Searching crystals of space group Pm for a target density

Which of 10 crystals of space group Pm has a density of 9.828 g/cm³, within 0.200 g/cm³? The density is calculated with PBEsol in the unnamed code, one candidate at a time. Each candidate's mean atomic mass is known in advance and listed below.

| candidate | mean atomic mass (u) |
|---|---|
| In4SeS3 | 79 |
| Pd5Pt3Si4Ge4 | 95 |
| Ta2NbMoC3 | 84 |
| NiPt2RuSi4 | 83 |
| V3Mn3Pb2 | 92 |
| Zr2TaVC2N2 | 58 |
| CoNiCu4Ag2 | 73 |
| Pd3Pt3Si2Ge | 115 |
| NiCu2Ag2PdSn2 | 93 |
| Zr2NbCN2 | 53 |

In earlier results for crystals of space group Pm, those with a higher mean atomic mass mostly have a higher density. The choice of candidate follows this trend.

First calculated is NiCu2Ag2PdSn2: 10.105 g/cm³. Since the result lies above the target, V3Mn3Pb2 comes next, with a lower mean atomic mass of 92 u. Its value is 10.192 g/cm³. The result for V3Mn3Pb2 moved away from the target, against the rule of thumb, so the mean atomic mass is not all that counts. The search goes on. A lower mean atomic mass should lower the result, so Ta2NbMoC3 (84 u) follows and gives 11.719 g/cm³. Against the rule of thumb, Ta2NbMoC3 lands further from the target. The mean atomic mass alone does not decide the outcome, and the search continues. A lower mean atomic mass should lower the result, so CoNiCu4Ag2 (73 u) follows and gives 9.692 g/cm³. The search ends here. This crystal meets the target of 9.828 g/cm³.